Calculations with PBE+D3(BJ), run in GPAW, are made one candidate at a time to find which of 9 crystals that contain gallium reaches a band gap of 0.31 eV, within 0.05 eV.

The table lists the mean nearest-neighbour distance of each candidate, taken from earlier calculations.

| candidate | mean nearest-neighbour distance (Å) |
|---|---|
| AlGaAsP (R3m) | 2.388 |
| AlGaSbAs (P3m1) | 2.519 |
| Al4Ga2In2Te3Se5 (Pm) | 2.516 |
| GaIn2Se4 (P3m1) | 2.585 |
| Ga4Te3S3 (Cm) | 2.547 |
| Ga2AsP (R3m) | 2.400 |
| GaCl3 (C2/m) | 2.387 |
| Ga2TeS (P-6m2) | 2.479 |
| AlGaTe2 (P3m1) | 2.581 |

The choice here is guided by earlier results for crystals that contain gallium: a larger mean nearest-neighbour distance mostly comes with a smaller band gap. For Ga2AsP, the first candidate, the calculated band gap is 0.91 eV. The result lies above the target. The next candidate therefore has a larger mean nearest-neighbour distance: Al4Ga2In2Te3Se5, at 2.516 Å, which gives 0.79 eV. Too high. A larger mean nearest-neighbour distance should help, so Ga4Te3S3 (2.547 Å) comes next and yields 0.00 eV. Next comes AlGaSbAs, whose mean nearest-neighbour distance of 2.519 Å is closest to the linear estimate of 2.535 Å. Its result is 0.31 eV. The result is close enough to 0.31 eV, so this crystal is the one the search was looking for.